Which pressure brings the lattice parameter a of Ag3Au7Sn2Bi3 (P3m1) to 4.583 Å, give or take 0.004 Å? Runs with optB88-vdW in SIESTA 5.4.2 settle it. The available runs cover 0, 1.5, 3, 4.5 and 6 GPa and nothing in between.

The first run, at 0 GPa, gives 4.665 Å.

The value so far is too high. Since pressure usually shortens the lattice parameters, the next setting to try is 1.5 GPa, which gives 4.643 Å.

The last two results, joined by a straight line, suggest about 5.6 GPa. At 6 GPa, the nearest setting on offer, the value is 4.583 Å.

With the target reached within the tolerance, no further runs are needed. In total the search took three runs.